### Finding a match in maximum zone-centre phonon frequency without LO shift among crystals that contain iodine

The question is which of 11 crystals that contain iodine has a maximum zone-centre phonon frequency without LO shift of 183.1 cm⁻¹, within 8.0 cm⁻¹. I calculated the maximum zone-centre phonon frequency without LO shift with PET-MAD-S 1.6 in UPET, one candidate at a time. The table below lists the mean nearest-neighbour distance of each candidate, as known from earlier calculations.

| candidate | structure | mean nearest-neighbour distance (Å) |
|---|---|---|
| K2MgI4 | I4/mmm | 3.0672 |
| Na3ScI4F2 | I4/mmm | 2.5762 |
| KNaAgI3 | Pmm2 | 3.0573 |
| Na3LiI4 | R-3m | 3.1393 |
| TlPbI3 | Pnma | 3.2641 |
| Cs2GaCuI6 | Fm-3m | 3.0814 |
| Na3ICl2 | P-3m1 | 2.9002 |
| GeSb2P2I2 | R3m | 2.8058 |
| Pb2IN | R-3m | 2.8322 |
| TaCu3As2I2 | Cmm2 | 2.4614 |
| CsGeI2Cl | P4/mmm | 3.0417 |

For crystals that contain iodine, earlier results suggest that those with a larger mean nearest-neighbour distance mostly have a lower maximum zone-centre phonon frequency without LO shift. That helps narrow down which candidate to try.

Starting with GeSb2P2I2, the calculated maximum zone-centre phonon frequency without LO shift is 313.1 cm⁻¹. Since the result is above the target, I picked a crystal with a larger mean nearest-neighbour distance, KNaAgI3 with 3.0573 Å, and got 195.3 cm⁻¹. Going by a straight line through the last two results, the target sits at roughly 3.0833 Å in mean nearest-neighbour distance. Next is Cs2GaCuI6 (3.0814 Å), the closest match left, at 128.3 cm⁻¹. That's too low, so next is a crystal with a smaller mean nearest-neighbour distance: K2MgI4, at 3.0672 Å. It gives 184.7 cm⁻¹. This crystal fits 183.1 cm⁻¹, which means the search is over after four runs.